Among 9 point defects in crystals that contain tin, we want one whose change in volume per atom is 6.16 %, within 0.20 %. The change in volume per atom is calculated for each candidate in turn, with optB88-vdW in SIESTA 5.4.2.

From earlier calculations, the candidates have the following values of distance to the site's neighbours:

| candidate | crystal structure | defect | mean distance to neighbours (Å) |
|---|---|---|---|
| SiGe2Sn | R3m | 25% B | 2.2470 |
| TiSnSe4 | P3m1 | As-doped, cell of 24 atoms | 2.5981 |
| CuAu2Sn3 | P-3m1 | 16.7% Sb | 2.8763 |
| SnPbO2 | Imma | 12.5% Al | 1.8622 |
| CuAg2Sn | P2_1/m | 12.5% Pb, −1.2% biaxial strain in the (001) plane | 3.0955 |
| IrSn2 | fluorite | 12.5% Ge | 2.7119 |
| SnS2 | P6_3mc | 12.5% Hf | 2.5927 |
| Sn4Se3S5 | P3m1 | 25% Bi | 2.8936 |
| Sn2Se3S | P2_1/m | 12.5% In | 2.7730 |

The choice is guided by earlier results for point defects in crystals that contain tin, where a larger distance to the site's neighbours usually came with a larger change in volume per atom.

Our first run is on Sn2Se3S with 12.5% In, which gives −1.84 %.

That is too low, so we move to a crystal with a larger distance to the site's neighbours: CuAg2Sn with 12.5% Pb, at 3.0955 Å. It gives 6.11 %.

That matches the target of 6.16 %, and the search ends with this crystal.